The biaxial strain in the (001) plane is varied for La2Co3 (Cmce). The aim is a density of 8.279 g/cm³, with a tolerance of 0.004 g/cm³. Quantum ESPRESSO computes each run with PBEsol. The available settings are -2, -1, 0, +1 and +2 %. No others can be used.

First run: at 0 %, the value is 8.298 g/cm³. The value so far is too high. We know that stretching a crystal usually lowers its density. The next setting is therefore +2 %. It gives 8.276 g/cm³. This is within the tolerance. The search ends. For exactly 8.279 g/cm³, interpolation gives a setting of about +1.73 %.